Goal: among 11 sheets that contain iodine, one with an ionisation energy of 6.466 eV, within 0.040 eV. I run PBEsol in GPAW on the candidates one after the other.

From earlier calculations I already have the band gap of each candidate:

| candidate | band gap (eV) |
|---|---|
| MgGeI4 | 2.412 |
| GeSnPI | 1.004 |
| AsI3 | 2.241 |
| CrIBr2 | 1.368 |
| BiI3 | 2.560 |
| Bi2PICl2 | 1.200 |
| CuI | 2.067 |
| SbI3 | 2.180 |
| MgCdI3Cl | 2.115 |
| ZnSnI6 | 0.917 |
| BiSbI6 | 2.292 |

For sheets that contain iodine, earlier results suggest that when the band gap is larger, the ionisation energy is mostly higher as well. That guides my next pick.

For GeSnPI, the first candidate, the result is 5.139 eV.

That falls short, so I went to a larger band gap with MgGeI4 (2.412 eV): 5.797 eV.

Too low. I moved to BiI3, whose band gap is larger (2.560 eV), and got 6.485 eV.

Close enough to 6.466 eV. This is the one.